The aim was to find the pressure at which the maximum zone-centre phonon frequency without LO shift of Zr2HfO6 (P-3m1) reached 651.8 cm⁻¹, within 1.0 cm⁻¹. Each run was a MACE-MPA-0 calculation in MACE. Runs were possible only at 0, 2.5, 5, 7.5 and 10 GPa.

The starting point was 0 GPa, where the value came out as 629.6 cm⁻¹.

Because the first run had already used an extreme setting and its value was too low, the search could only move in one direction. The next run used 5 GPa, which gave 644.2 cm⁻¹.

A linear estimate from the last two runs put the target at about 7.6 GPa, so the next run was at 7.5 GPa, the closest setting available. It gave 651.4 cm⁻¹.

That value was close enough to 651.8 cm⁻¹, and the search stopped there, having taken three runs.